Which share of S replaced by Te gives MgCdS2 (Cm) the wanted lattice parameter a

For MgCdS2 (Cm), the share of S replaced by Te that gives a lattice parameter a of 15.037 Å, within 0.090 Å, is sought here with r2SCAN in the unnamed plane-wave code. Calculations can be carried out only at the following settings: 0, 25, 50, 75 and 100 %.

The first run, at 75 %, gives 14.807 Å. Too low so far. With only one run the direction is unknown, so 25 % is tried next and gives 14.012 Å. Drawing a straight line through the last two results points to about 89 %. At 100 %, the nearest setting available, the result is 15.275 Å. No setting meets the tolerance. The target of 15.037 Å lies between the results for 75 % and 100 %, which are neighbouring settings, but neither result is close enough. The closest is 75 %, with 14.807 Å. A straight line between the two results reaches the target at about 87 %.